### Which pressure gives ZrB2 (P6/mmm) the wanted volume per atom

Finding the pressure at which the volume per atom of ZrB2 (P6/mmm) is 9.46 Å³, within 0.05 Å³, took several PBE calculations in the unnamed plane-wave code, which I describe below. Bear in mind that the calculations can be set up at -2, -1, 0, 0.9, 2.1, 4.5, 9, 15, 22.5 and 30 GPa and at no other settings.

To begin with I tried -2 GPa, which gave 10.37 Å³. Since the value was too high and pressure lowers the volume per atom, the sensible next step was 0 GPa. It gave 10.28 Å³. The last two runs, joined by a straight line, point to about 18.22 GPa. I ran the nearest setting available, 15 GPa, which came out at 9.72 Å³. From a linear estimate based on the last two runs, the target should lie near 21.96 GPa, so I went to the nearest available setting, 22.5 GPa, and got 9.49 Å³. Since this lies within the tolerance, the search was complete after four runs.